For Al2Ga3P5 (Cm), we want a lattice parameter c of 9.68 Å (within 0.02 Å) and ask which share of P replaced by As gives it. Calculations with LDA in VASP were used to find out. The runs were limited to 0, 40, 60, 80 and 100 %, so no other settings were available to us.

We started at 40 % and got 9.52 Å. That falls short of the target. To find out which direction helps, we made a second run at 80 % and got 9.67 Å. That is within the tolerance, so the search stops here.